The task is to find out at which pressure the mean nearest-neighbour distance of HSeC2 (C2/c) equals 1.3544 Å, within 0.0005 Å, using calculations with r2SCAN+D4 in the unnamed code. Only the settings 0, 2, 4, 6 and 8 GPa can be used for the runs, so we have to pick from this list.

The first run, at 0 GPa, gives 1.3597 Å.

The value so far is too high. Since pressure usually brings the atoms closer together, the next run uses 4 GPa, and it gives 1.3541 Å. We have hit the target of 1.3544 Å closely enough, so no more runs are needed. In total the search took two runs.